The task is to find the shear strain between [0001] and [1-100] at which the c-axis lattice thermal conductivity at 300 K of AlN (wurtzite) reaches 308.04 W/(m K), within 0.60 W/(m K). This is answered by calculations with PET-OMat-S+D3(BJ) in UPET 0.3.1. The settings for which runs can be made are limited to 0, +0.75, +1.5 and +2.25 %. Values between or beyond these cannot be calculated.

The search begins at +2.25 %, where the result is 296.99 W/(m K). The first run, at the extreme setting, gave a value that was too low, which leaves only one direction open. The run at +1.5 % comes next and yields 299.46 W/(m K). The result moved toward the target without reaching it, so +0.75 %, further on, is tried next. The result is 300.05 W/(m K). The direction was correct but the step was insufficient. At 0 %, further along, the result is 308.00 W/(m K). The target is thus met within the tolerance, and the search concludes after four runs.